Target: a maximum zone-centre phonon frequency without LO shift of 696.11 cm⁻¹ for YTaO4 (P-4m2), within 2.00 cm⁻¹. The setting varied is pressure, and each run uses PBEsol in VASP. Only the following settings can be calculated: 0, 2.5, 5, 7.5 and 10 GPa.

At 2.5 GPa, the first result is 675.16 cm⁻¹. The value is too low. With only one run the direction is unknown, so a second run follows at 5 GPa, giving 685.23 cm⁻¹. Drawing a straight line through the last two results gives about 7.7 GPa, so the next run is at 7.5 GPa, the nearest setting. It gives 694.96 cm⁻¹. That is close enough to 696.11 cm⁻¹, and the search finishes here.